The search covers 10 crystals of space group Pmm2 that contain sulfur. Target: a bulk modulus of 63.3 GPa, within 0.8 GPa. Each candidate is calculated in turn, with Stillinger-Weber in LAMMPS 22 Jul 2025. The table lists the mean nearest-neighbour distance for each candidate. The values come from earlier calculations.

```
candidate    mean nearest-neighbour distance (Å)
Cd4TeSeS2                                 2.5871
Zn3CdTe2SeS                               2.4980
Hg4Te2SeS                                 2.6356
Zn2Cd2SeS3                                2.4235
Zn2Hg2Te3S                                2.5586
Hg8Te6SeS                                 2.6872
Cd3HgSe2S2                                2.5659
ZnCdSeS                                   2.4459
CdHgSeS                                   2.5600
Cd4TeS3                                   2.5642
```

Earlier results cover crystals of space group Pmm2 that contain sulfur. In these, the bulk modulus is mostly lower where the mean nearest-neighbour distance is larger. The search uses this as a guide.

The search starts with Cd4TeS3. The result is 56.0 GPa. This undershoots. The search turns to Zn3CdTe2SeS, whose mean nearest-neighbour distance is smaller at 2.4980 Å. The result is 68.4 GPa. The result is too high. Next is Zn2Hg2Te3S, with a larger mean nearest-neighbour distance (2.5586 Å). It gives 56.5 GPa. The target of 63.3 GPa was not reached. The results point to a mean nearest-neighbour distance between 2.4980 Å and 2.5586 Å for the wanted crystal. This follows from the rule that guided the search. No untried candidate has a mean nearest-neighbour distance in that window. The best result was 68.4 GPa, for Zn3CdTe2SeS.